At which share of Ti replaced by Hf does TiN (rock salt) reach an entropy at 298 K of 20.79 J/(K·mol of atoms), within 0.40 J/(K·mol of atoms)? We settle this with PBEsol calculations done in VASP. The setup allows runs at 0, 25, 50, 75 and 100 % only, and nothing in between.

Our first calculation was done at 25 %. It gives 17.13 J/(K·mol of atoms). Too low, and with one run we do not know in which direction to change the setting. The second run, at 75 %, gives 20.65 J/(K·mol of atoms). This result is inside the tolerance, so the search is complete.